The task is to find the biaxial strain in the (111) plane at which Li3ClO (Pm-3m) has a band gap of 4.840 eV, within 0.005 eV. Calculations with PBE in FLEUR provide the answer. The structures come from an earlier relaxation with PBEsol, not with the method used here. You can run the calculation only at 0, +0.75, +1.5 and +2.25 %.

Run one uses 0 % and returns 4.894 eV. The first value is too high, and the setting behind it already lies at the edge of the range. The remaining candidates all lie on one side, and +1.5 % comes next. It yields 4.841 eV. The value is within the tolerance, and the search ends after two runs.